**Identifying a crystal among crystals of space group I2_12_12_1 with a required band gap**

This brief records a search among 9 crystals of space group I2_12_12_1 for a band gap of 0.4 eV (tolerance 0.1 eV). Each candidate is calculated in turn with the unnamed plane-wave code at the HSE06 level. The table below lists the volume per atom of each candidate, taken from previous calculations.

| candidate | volume per atom (Å³) |
|---|---|
| Zn2HgSe3 | 22.521 |
| AsNO | 15.060 |
| LiGaSeS | 21.634 |
| SiGe2SnC4 | 12.323 |
| CdGeAsP | 23.862 |
| Zn2HgTe3 | 27.812 |
| Zn2HgS3 | 19.571 |
| PNO | 12.664 |
| Zn2CdSe3 | 22.384 |

In earlier results for crystals of space group I2_12_12_1, the volume per atom and the band gap mostly move in opposite directions, so that a larger volume per atom tends to accompany a smaller band gap. This informs the choice of candidate.

1. The first candidate is PNO, with a band gap of 6.8 eV.
2. The value lies above the target. Moving to a larger volume per atom, the next choice is Zn2HgTe3 (volume per atom: 27.812 Å³), with the result 0.4 eV.

This candidate satisfies the target within the tolerance, which completes the search after two runs.